## Matching a wanted elastic constant C11 within crystals that contain gallium: a computational search

This search covers 11 crystals that contain gallium and targets an elastic constant C11 of 264.89 GPa within 10.00 GPa. The elastic constant C11 is calculated for each candidate in turn, with SevenNet-l3i5 in SevenNet.

Earlier calculations give the formation energy of each candidate, listed below.

| candidate | structure | formation energy (eV/atom) |
|---|---|---|
| Ga2In3Sb3As2 | R3m | -0.13 |
| Sr2NbGaO6 | P4/mmm | -2.61 |
| GaTlCu2S4 | I-4 | -0.41 |
| Al2Ga5BiO12 | R3 | -1.96 |
| Ga6InSb5P2 | R3m | -0.14 |
| Cs4NbGaBr12 | R-3m | -1.40 |
| GaInCd2O5 | P6_3/mmc | -1.37 |
| GaIn3Sb2As2 | R3m | -0.16 |
| Lu3GaO6 | R3 | -3.16 |
| GaCu2IN2 | I-4m2 | 0.33 |
| GaIn2BiO6 | R3 | -1.48 |

Among crystals that contain gallium, a higher formation energy has mostly gone with a lower elastic constant C11 in earlier results. We use this to pick candidates.

GaCu2IN2 comes first, and its elastic constant C11 is 158.26 GPa. The result is below the target. Next is GaInCd2O5, with a lower formation energy of -1.37 eV/atom, giving 163.68 GPa. Since the value falls short, we try Sr2NbGaO6, whose formation energy is lower at -2.61 eV/atom. It gives 307.75 GPa. By a linear estimate the target lies at a formation energy of about -2.24 eV/atom. Al2Ga5BiO12 (-1.96 eV/atom) is the nearest candidate left and gives 306.76 GPa. To bring the value down, the search moves to a higher formation energy and takes GaIn2BiO6 (-1.48 eV/atom), which gives 242.04 GPa. The search closes here with no crystal found. Based on the results and the search rule, the wanted crystal should have a formation energy between -1.96 eV/atom and -1.48 eV/atom. No remaining candidate lies there, and the nearest value came from GaIn2BiO6, with 242.04 GPa.